The task was to find the biaxial strain in the (100) plane that brought the band gap of NbAlPb2O6 (P4/mmm) to 1.02 eV, within 0.01 eV. Each run was a PBE calculation done in VASP 6.6.1. We restricted ourselves to -1, 0, +1 and +2 %, because no calculations could be carried out at any other setting.

We started at 0 % and got 0.93 eV.

The result was too low. With only one point we could not know which way to go, so a second run at +1 % followed. It gave 1.02 eV. The value lay within the tolerance, and the search was complete after two runs.